This search looks for the share of Zn replaced by Be that brings the shear modulus of ZnSe (zinc blende) to 28 GPa within 1 GPa. All runs use PBEsol in Quantum ESPRESSO. For now, the runs are limited to the settings 0, 25, 50, 75 and 100 %.

Starting at 100 %, the calculation gives 54 GPa.

Starting from an end setting gave a result that is too high. The search therefore proceeds in the one direction left open, to 75 %, where the result is 45 GPa.

The linear estimate through the last two points is about 28 %. At 25 %, the nearest setting available, the result is 33 GPa.

From the last two runs, a straight line puts the target at about 4 %. Closest to that is 0 %, with a result of 29 GPa.

That is close enough to 28 GPa, and the search stops after four runs.